Target: a density of states near the Fermi level of 1.232 states/eV per atom, within 0.040 states/eV per atom, among 11 films with (100) faces. Candidates are calculated sequentially with r2SCAN in the unnamed code.

Earlier calculations give the following values of mean nearest-neighbour distance for the candidates.

```
candidate        crystal structure                    film  mean nearest-neighbour distance (Å)
RuB2(100)                     Pmmn                  14.3 Å                                1.906
Ta6Nb(100)                    C2/m                  15.4 Å                                2.790
LaMg4ScZn4(100)                  –  9 Å, Sc at the surface                                2.692
Li2InSbSe4(100)              I-4m2                  13.9 Å                                2.697
Ni2PtRu3(100)                 Pmma                   5.6 Å                                2.516
LaMg2Zn2(100)                    –  9 Å, La at the surface                                2.733
Nb8Sn(100)                  I4/mmm                   9.8 Å                                2.735
ThPt2B2C(100)               I4/mmm                   5.7 Å                                1.909
Al4CoNiRu2(100)             I4/mmm                  10.4 Å                                2.478
Hf2TiN3(100)                P2_1/m                  10.8 Å                                2.111
Ca2CuCl2O2(100)             I4/mmm                   7.6 Å                                2.277
```

The choice of candidate is guided by earlier results for films with (100) faces: in these, the mean nearest-neighbour distance and density of states near the Fermi level mostly rise together, so a larger mean nearest-neighbour distance points to a higher density of states near the Fermi level.

1. The calculation for Al4CoNiRu2(100), the first candidate, yields a density of states near the Fermi level of 0.581 states/eV per atom.
2. The last result is short of the target, so the search moves to Ta6Nb(100), which has a larger mean nearest-neighbour distance (2.790 Å). It returns 1.227 states/eV per atom.

With this result inside the tolerance, the crystal sought has been found.